## Selecting from crystals of space group C2/c that contain sulfur by effective electron mass

Problem: which of the 9 crystals of space group C2/c that contain sulfur has an effective electron mass of 0.955 mₑ, to within 0.020 mₑ? The effective electron mass is calculated with r2SCAN in VASP, one candidate at a time. The following table lists the minimum direct gap for each candidate, taken from earlier calculations.

```
candidate	minimum direct gap (eV)
YTaS4	1.01
Ag3AsS3	2.02
K2Sb4S7	1.96
K2Bi4S7	1.83
KSbS2	1.89
K2P4S7	1.85
AgSbS2	1.75
K2As4S7	2.16
LaNbS4	0.85
```

Among crystals of space group C2/c that contain sulfur, a larger minimum direct gap has mostly gone with a larger effective electron mass in earlier results, and we use this to choose.

We begin with AgSbS2, which gives 0.602 mₑ. Too low, so K2As4S7 is tried next, with its larger minimum direct gap of 2.16 eV. Result: 1.734 mₑ. A straight line through the last two results puts the target at a minimum direct gap of about 1.88 eV. Of those left, KSbS2 is nearest (1.89 eV) and gives 0.487 mₑ. The value is too low. Moving to a larger minimum direct gap, Ag3AsS3 (2.02 eV) gives 0.968 mₑ. We have found the crystal matching 0.955 mₑ, after four runs.